**Selecting crystals that contain zinc by bulk modulus**

Among 9 crystals that contain zinc, the target is a bulk modulus of 114.0 GPa to within 4.0 GPa. Calculations use PBEsol in Quantum ESPRESSO and treat one candidate at a time. Values of mean nearest-neighbour distance from earlier calculations are available for all candidates and are shown in the following table.

```
candidate	mean nearest-neighbour distance (Å)
Mg3ZnO4 (Pm-3m)	2.11
Zn3BeS4 (P3m1)	2.23
MnZnCl2F2 (Cmmm)	2.20
ZnBeTeSe (R3m)	2.32
ZrZnCu2 (Heusler)	2.65
ZnCdTe2 (P3m1)	2.68
ZnGeN2 (I-42d)	1.91
Zn2HgS3 (I-4m2)	2.36
ZnF2 (rutile)	2.02
```

For crystals that contain zinc, earlier results indicate that the bulk modulus is mostly lower where the mean nearest-neighbour distance is larger. The choice of candidates follows this trend.

We start with ZnBeTeSe: 63.1 GPa. The result falls short of the target. Moving to a smaller mean nearest-neighbour distance, we take ZnF2 (2.02 Å), which gives 113.0 GPa. Result: ZnF2, with 113.0 GPa, meets the target of 114.0 GPa.